Task: find the biaxial strain in the (0001) plane that brings the minimum direct gap of WMoSe3S (P3m1) to 1.772 eV (tolerance 0.020 eV). Method: GFN1-xTB, program: tblite. The calculations are restricted to the settings -2, -1, 0, +1 and +2 %.

The search begins at 0 %, where the value is 1.525 eV. Too low, direction unknown. Second run at -1 %: 1.646 eV. A line through the last two points meets the target at about -2.0 %. The run at -2 %, the nearest setting, yields 1.775 eV. This meets the target 1.772 eV within the tolerance. The search ends, having taken three runs.